Aluminium-doped crystals screened for a given substitution energy

Sought is a crystal among 14 aluminium-doped crystals whose substitution energy is −1.345 eV (within 0.200 eV). Candidates are calculated one after the other with PBEsol, using VASP.

From earlier calculations, the following values of change in volume per atom are available for the candidates:

| candidate | crystal structure | defect | change in volume (%) |
|---|---|---|---|
| Zr2HfSiO8 | I-4 | Al-doped, cell of 48 atoms | 0.4 |
| Sc3InN4 | Pmmm | Al-doped, cell of 32 atoms | −2.2 |
| Ga4InSb5 | Cm | Al-doped, cell of 30 atoms | 0.2 |
| Si7Ge5N16 | P1 | Al-doped, cell of 28 atoms | 0.2 |
| Cs2SiSe4 | C2/m | Al-doped, cell of 28 atoms | −0.9 |
| Si3GeO8 | P-4 | Al-doped, cell of 24 atoms | 5.4 |
| Cd3Hg3SeS5 | P3m1 | Al-doped, cell of 36 atoms | −0.8 |
| Au | fcc | Al-doped, cell of 27 atoms | −0.3 |
| WSnO4 | P2_13 | Al-doped, cell of 24 atoms | −1.5 |
| CdS | I4/mmm | Al-doped, +3% biaxial strain in the (001) plane, cell of 32 atoms | −0.7 |
| InBP2 | R3m | Al-doped, cell of 28 atoms | −1.8 |
| MoSiC2 | P-4m2 | Al-doped, cell of 32 atoms | −0.4 |
| ZrTi2PtSi4 | Pm | Al-doped, cell of 32 atoms | 0.6 |
| TiSiC2 | P3m1 | Al-doped, cell of 36 atoms | 0.1 |

Previous calculations on aluminium-doped crystals mostly show a higher substitution energy for those with a larger change in volume per atom. The search was guided accordingly.

For Al-doped TiSiC2, the first candidate, a substitution energy of 1.495 eV is calculated. With the result above the target, Al-doped Sc3InN4 is calculated next, as its change in volume per atom of −2.2 % is smaller. This yields −2.592 eV. Following a straight line through the last two results, a change in volume per atom of about −1.5 % should fit. Al-doped WSnO4, with −1.5 %, is the nearest remaining and gives −0.501 eV. Fitting a straight line to the last two results gives a change in volume per atom of about −1.8 %. So Al-doped InBP2 is next, at −1.8 %. Its result is −1.391 eV. Since the result lies within the tolerance of the target, the search among the crystals is ended here, after four runs.